We look among 11 crystals that contain gallium for one whose volume per atom equals 10.2 Å³ to within 0.5 Å³. Each candidate in turn receives a PBE calculation in GPAW 26.7.0. Each candidate comes with a known mean atomic mass, listed here.

| candidate | structure | mean atomic mass (u) |
|---|---|---|
| Al2GaAs3 | Cmc2_1 | 58.08 |
| VGa2 | P6_422 | 63.46 |
| GaFe3 | Fm-3m | 59.31 |
| Al2GaAsP2 | I-4m2 | 43.43 |
| GaTe | I4/mcm | 98.66 |
| SrAl3Ga | Cmme | 47.66 |
| AlGaIn2S6 | P-6m2 | 51.87 |
| Al2Ga2SbAs3 | P-4m2 | 67.49 |
| AlGa4As5 | Imm2 | 68.05 |
| AlGa2InAsP3 | Pm | 56.14 |
| Sc2AlGaN4 | P4/mmm | 30.33 |

Earlier results for crystals that contain gallium show that those with a higher mean atomic mass mostly have a larger volume per atom. This guides the choice of candidates.

We take Al2GaAs3 first and obtain a volume per atom of 23.7 Å³.

Too high a value calls for a lower mean atomic mass. With 30.33 u, Sc2AlGaN4 fits, and its calculation yields 10.5 Å³.

This is the crystal the search looks for, and the search ends after two runs.